**Finding a given minimum direct gap among crystals that contain gallium**

A minimum direct gap of 1.08 eV, within 0.10 eV, is sought among 13 crystals that contain gallium. The minimum direct gap of each candidate is obtained separately from an LDA calculation in Quantum ESPRESSO. Structural relaxation was done separately, with r2SCAN, prior to the calculations reported here.

The following table lists the candidates with the mean atomic mass of each, taken as known.

<table>
<tr><th>candidate</th><th>mean atomic mass (u)</th></tr>
<tr><td>AlGa4In3N8 (Pm)</td><td>48</td></tr>
<tr><td>Ga5As4P (Imm2)</td><td>68</td></tr>
<tr><td>GaInBP3 (Imm2)</td><td>48</td></tr>
<tr><td>Ga3InO6 (Cm)</td><td>42</td></tr>
<tr><td>Ga2TeS2 (I4_1md)</td><td>66</td></tr>
<tr><td>Al3GaIn2P6 (P3m1)</td><td>47</td></tr>
<tr><td>AlGa5As2P4 (Cm)</td><td>54</td></tr>
<tr><td>GaInN2 (Pmc2_1)</td><td>53</td></tr>
<tr><td>GaB2N3 (Imm2)</td><td>22</td></tr>
<tr><td>Al3GaIn2As3P3 (Cm)</td><td>58</td></tr>
<tr><td>GaHO2 (P2_13)</td><td>26</td></tr>
<tr><td>Sc2GaInSe6 (R3)</td><td>75</td></tr>
<tr><td>Ga4CdAs4S (R3m)</td><td>72</td></tr>
</table>

Earlier results for crystals that contain gallium point to a tendency for the minimum direct gap to be smaller when the mean atomic mass is higher, and the search makes use of this.

First to be calculated is GaHO2, which comes out at 2.83 eV.

Since the result lies above the target, the next candidate should have a higher mean atomic mass. The crystal Al3GaIn2As3P3, with 58 u, gives 1.10 eV.

The search ends with Al3GaIn2As3P3, whose result of 1.10 eV is within the tolerance. It took two runs.